Which of these 9 crystals of two elements has a Debye temperature of 869 K, within 20 K? We find out by calculating Debye temperature for one candidate after another with optB88-vdW in CP2K 2026.2.

Earlier calculations give us the volume per atom for each candidate, listed here:

```
candidate    structure  volume per atom (Å³)
TiRu         CsCl type                  14.6
NbN          NiAs type                  10.8
TiZn3       Cu3Au type                  15.2
YH2           fluorite                  11.5
TaP             I4_1md                  16.0
SiGe       zinc blende                  22.2
SrB6             Pm-3m                  10.5
TaNb         CsCl type                  18.1
SiC        zinc blende                  10.5
```

For crystals of two elements, a larger volume per atom has mostly gone with a lower Debye temperature in earlier results, so that's a useful guide here. Starting with YH2, the result is 521 K. This is too low. A crystal with a smaller volume per atom is next. This is SrB6, with a volume per atom of 10.5 Å³. It gives 856 K. That's within the tolerance of the target, so we have found our crystal.